The question here is at which share of Sb replaced by As the lattice parameter c of FeSbS (P2_1/c) reaches 5.956 Å, within 0.010 Å. We answer it with PBEsol calculations in VASP. Only the settings 0, 25, 50, 75 and 100 % can be computed, and the search is restricted to these values.

Our starting point is 25 %, which gives 5.895 Å. The value is below the target. With only one point we cannot tell the direction, so we try 50 % next and get 5.823 Å.

Drawing a straight line through the last two results, we expect the target at about 4 %. The nearest setting we can use is 0 %, and it gives 5.960 Å. This meets the target of 5.956 Å within the tolerance, so no further runs are needed.